**A target maximum zone-centre phonon frequency without LO shift among crystals of four elements**

Which of 14 crystals of four elements reaches a maximum zone-centre phonon frequency without LO shift of 384.6 cm⁻¹, within 20.0 cm⁻¹? We answer this with MACE-MPA-0 in MACE, calculating one candidate at a time. Each candidate already has a mean nearest-neighbour distance from earlier calculations. The table collects these values.

```
candidate            mean nearest-neighbour distance (Å)
YSc2InN4 (I-4m2)                                   2.260
Fe2SbAsS2 (P-1)                                    2.280
Al4AsP2N (R3m)                                     2.219
In2Ni2CuAg (Amm2)                                  2.563
TiCuPtMo9 (P4mm)                                   2.728
GaAu2Sn2Sb (P-4m2)                                 2.878
Sr3Zr2HfO9 (P4/mmm)                                2.255
Li2Ag2BrCl3 (Pmm2)                                 2.667
ScZn3InO6 (R3m)                                    2.019
BaNa2SnO4 (P-6m2)                                  2.212
Y2SbTe2S (P-3m1)                                   2.973
La3TiAl2O9 (P4/mmm)                                2.068
RbK2Mn2F7 (I4/mmm)                                 2.305
Sr3HfTiO7 (I4mm)                                   2.149
```

This trend holds for crystals of four elements in earlier results: as the mean nearest-neighbour distance gets larger, the maximum zone-centre phonon frequency without LO shift mostly gets lower. It guides which candidate comes next.

We start with Y2SbTe2S, whose maximum zone-centre phonon frequency without LO shift comes out as 259.2 cm⁻¹. The result falls short of the target. We pick GaAu2Sn2Sb, with a smaller mean nearest-neighbour distance of 2.878 Å, and obtain 137.0 cm⁻¹. Against the rule of thumb, GaAu2Sn2Sb lands further from the target. The mean nearest-neighbour distance alone does not decide the outcome. To raise the value, the next candidate is Li2Ag2BrCl3, with a smaller mean nearest-neighbour distance of 2.667 Å. It gives 251.6 cm⁻¹. Since the value is too low, we move to a smaller mean nearest-neighbour distance and calculate In2Ni2CuAg (2.563 Å), which yields 224.7 cm⁻¹. Contrary to the rule of thumb, In2Ni2CuAg moves the result away from the target, so the mean nearest-neighbour distance does not tell the whole story. Since the value is too low, we move to a smaller mean nearest-neighbour distance and calculate RbK2Mn2F7 (2.305 Å), which yields 381.1 cm⁻¹. This crystal reaches the target of 384.6 cm⁻¹ within the tolerance, and the search stops.